MoSi2 (I4/mmm): setting the mean nearest-neighbour distance by biaxial strain in the (110) plane

The question is which biaxial strain in the (110) plane brings the mean nearest-neighbour distance of MoSi2 (I4/mmm) to 2.617 Å, within 0.001 Å. Calculations with PBE in CP2K answer it. The available settings are -1.5, -0.75, 0, +0.75 and +1.5 %. No others can be run.

Run one is at −1.5 %. It gives 2.573 Å.

The value so far is too low. It is known that stretching a crystal usually moves its atoms apart. This points to 0 %. The run there gave 2.607 Å.

Fitting a straight line to the last two points puts the target at about +0.44 %. The run at +0.75 %, the nearest option, gives 2.617 Å.

This meets the target of 2.617 Å within the tolerance. The search stops after three runs.